This section determines the biaxial strain in the (001) plane for which the band gap of Zr3HfO8 (P-4m2) is 4.407 eV within 0.020 eV. All runs use PBE in VASP 6.6.1. Runs are available at -4.5, -3, -1.5 and 0 % and at no intermediate or further settings.

The first calculation is done at 0 % and gives 4.109 eV.

The first run used a setting at one end of the available range, and the result was too low. Only settings on one side are therefore left, and -1.5 % was run next. It gave 4.230 eV.

A straight line through the last two runs reaches the target at about -3.7 %. The nearest available setting is -3 %, which gives 4.341 eV.

A linear estimate from the last two results gives about -3.9 %. The closest setting that can be used is -4.5 %, and it gives 4.414 eV.

This is within the tolerance, so the search ends after four runs.